### Finding the share of Al replaced by Ga at which ScAl2 (cubic Laves) reaches a target lattice parameter a

For ScAl2 (cubic Laves), we look for the share of Al replaced by Ga that gives a lattice parameter a of 7.483 Å within 0.006 Å. Each run is a calculation with PBEsol in the unnamed code. Only the settings 0, 25, 50, 75 and 100 % can be used in the calculations.

A first calculation is made at 100 %. The result is 7.405 Å. An extreme setting was tried first. Its result falls short of the target, which leaves settings on one side only. Next: 50 %, with 7.448 Å. From the last two runs, a linear estimate gives about 9 %. The next run is made at 0 %, the setting closest to it, with the result 7.527 Å. The last two runs suggest, by a linear estimate, a setting of about 28 %. The closest one available is 25 %, and it yields 7.483 Å. This agrees with the target of 7.483 Å within the tolerance, which concludes the search after four runs.